We seek the pressure for which the volume per atom of AlBN2 (P3m1) equals 8.14 Å³ within 0.03 Å³. The calculations are done with PBE using VASP. The set of possible settings was limited to 0, 5, 10 and 20 GPa.

The first run, at 0 GPa, gives 8.32 Å³. The result so far is too high. It is known that pressure lowers the volume per atom. The next run therefore uses 10 GPa. It gives 8.00 Å³. Fitting a straight line to the last two runs points to about 5.6 GPa. We take 5 GPa as the nearest option. The result is 8.15 Å³. The result falls within the tolerance. In total, the search took three runs.